Finding the thickness of a film with (10-10) faces that gives HgTe (wurtzite) the wanted minimum direct gap

For HgTe (wurtzite), we want the thickness of a film with (10-10) faces at which its minimum direct gap equals 0.512 eV within 0.040 eV. Runs with r2SCAN in GPAW 26.7.0 settle this. Only the settings 4, 8, 12 and 15.9 Å were available for the calculations.

We start at 12 Å, which gives 0.690 eV. Since the value is too high and one run leaves the direction open, we add a run at 8 Å, giving 1.009 eV. Since the result moved away from the target, we try the other side at 15.9 Å. The result is 0.486 eV. The result is within the tolerance, so the search is complete after three runs in total.

All of the runs described above are gathered in the table that follows, in the order they were made.

```
thickness (Å)	minimum direct gap (eV)
12	0.690
8	1.009
15.9	0.486
```